### Adjusting strain along [1-100] under uniaxial stress to reach a chosen density in Cu3Sn (P6_3/mmc)

For Cu3Sn (P6_3/mmc), the density depends on the strain along [1-100] under uniaxial stress. Runs with MACE-MPA-0 in MACE 0.3.16 find the strain along [1-100] under uniaxial stress that gives 8.82 g/cm³, within 0.01 g/cm³. Only the settings -1.5, 0, +1.5 and +3 % can be computed.

First run at +3 %. Result: 8.77 g/cm³.

Result so far: too low. From physics, stretching a crystal usually lowers its density. The search therefore continues with +1.5 %, which gives 8.81 g/cm³.

This matches 8.82 g/cm³ within the tolerance. The search stops after two runs.